A crystal with a Debye temperature of 345 K, within 20 K, is sought among 16 crystals of space group C2/m. One candidate at a time is calculated with PBE in VASP.

The volume per atom of each candidate is known from earlier calculations. The values are listed below.

```
candidate,volume per atom (Å³)
YSc2In2N5,12.8
Y2ScInN4,13.5
YScIn2N4,13.1
Sc2AlInN4,11.2
NaMnO2,11.4
Sr2ScTaO6,13.5
NiCu2Pt,12.7
Na2LiRh3O6,10.7
Ca4TeCI2,30.1
Sc4AlInN6,11.3
WMoSi4,13.6
Mg3Sn2PbSe6,24.9
Sc4AlN5,11.0
Mg4SiGeO8,10.3
Sr4MgZnB4O12,11.8
Ni3P2Cl2,15.3
```

Earlier results are available for crystals of space group C2/m. They show that the Debye temperature mostly falls as the volume per atom rises, so a larger volume per atom points to a lower Debye temperature. This guides the selection. The first calculation, for Ca4TeCI2, gives 228 K. Since the value is too low, Mg3Sn2PbSe6 is taken next for its smaller volume per atom of 24.9 Å³. The result is 257 K. This result is too low, so the next candidate should have a smaller volume per atom. It is Ni3P2Cl2, with a volume per atom of 15.3 Å³, and gives 346 K. The crystal therefore meets the target. No further candidates were examined.